## Setting the volume per atom of Na2Te (antifluorite) through the biaxial strain in the (001) plane

The question here is at which biaxial strain in the (001) plane the volume per atom of Na2Te (antifluorite) reaches 32.62 Å³, within 0.05 Å³. I answered it with PBE calculations in Quantum ESPRESSO 7.5. Keep in mind that we can run it at -2.4, -1.6, -0.8 and 0 %, and at no other setting.

Starting at 0 %, the result was 32.95 Å³.

The value so far is too high. Since stretching a crystal usually gives it more volume, the next setting belongs on the side that corrects this, so I tried -0.8 %, which gives 32.62 Å³.

This result is close enough to 32.62 Å³, so no further runs are needed. The search took two runs in total.